We have 8 crystals of space group Cmc2_1 and want the one whose band gap is 7.56 eV, within 0.30 eV. Each candidate gets its own GLLB-SC calculation in GPAW 26.7.0, one after another. Before any of this, the structures had been relaxed with a different method, rev-vdW-DF2. The table below gives the mean atomic mass, which we already have for each candidate.

```
candidate	mean atomic mass (u)
AsN	44.46
HCl	18.23
HF	10.00
IF3	45.97
HI	63.95
ClF3	23.11
HBr	40.46
GeSnO2	55.83
```

For crystals of space group Cmc2_1, earlier results show that the mean atomic mass and the band gap mostly move in opposite directions, with a higher mean atomic mass going along with a smaller band gap, and that guides the search.

1. The first calculation is for HF, and the result is 14.06 eV.
2. The result is too high, so a crystal with a higher mean atomic mass comes next: HBr, with a mean atomic mass of 40.46 u. It gives 7.75 eV.

With that result, close to 7.56 eV, this crystal is the one the search was looking for.